The question is which of 10 crystals of space group P4/mmm reaches a longitudinal speed of sound of 2.570 km/s, within 0.200 km/s. Each candidate is calculated in turn, with PBEsol in VASP. Known values of volume per atom from earlier calculations are given in the table for each candidate.

```
candidate  volume per atom (Å³)
NaLaSi2O6                  9.52
Ba2TeS                    37.16
CsLiF2                    20.91
NbAlRh2                   14.22
SrLa                      41.28
K2NiCl4                   27.84
Sc2AlBN4                   9.56
InCu2Au                   15.05
Sr2LiAuO4                 13.72
Ti2FeRe                   13.67
```

Earlier results for crystals of space group P4/mmm show a trend. Those with a larger volume per atom mostly have a lower longitudinal speed of sound. This guides the choice of candidates. Start with CsLiF2. The run gives 3.765 km/s. The result is too high. Next is a crystal with a larger volume per atom: K2NiCl4, with 27.84 Å³. It gives 3.358 km/s. A linear estimate places the target near a volume per atom of 41.26 Å³. The next candidate is SrLa (41.28 Å³), the closest of those remaining, with a result of 2.658 km/s. The result is within the tolerance. This crystal is the answer. The search took three runs.